Adjusting pressure to reach a target shear modulus for LaPb3 (Cu3Au type)

At which pressure does the shear modulus of LaPb3 (Cu3Au type) come to 28 GPa within 1 GPa? This was determined from a series of PBEsol calculations performed with VASP. Runs are available at 0, 2, 4 and 8 GPa and at no other settings.

A calculation at 0 GPa gives a value of 24 GPa. Since the first run was made at an extreme setting and the value obtained was too low, the remaining settings all lie on one side. Of these, 2 GPa is the next, and it gives 28 GPa. As this falls within the tolerance, the search stops, having taken two runs in total.